We look for the biaxial strain in the (001) plane that gives ThGeO4 (I4_1/a) a strain normal to the plane of -1.47 %, within 0.20 %, using r2SCAN calculations in the unnamed code. Keep in mind that calculations are possible at -1.5, -0.75, +0.75 and +1.5 % only.

Starting at -1.5 %, the result is 1.57 %. So far the result is too high, and it is known that a crystal that is stretched in a plane usually gets thinner across it. The search therefore continues with -0.75 % and obtains 0.78 %. The last two runs, joined by a straight line, point to about +1.39 %. At +1.5 %, the nearest setting available, the result is -1.51 %. That is close enough to -1.47 % to lie within the tolerance, so the search stops after three runs.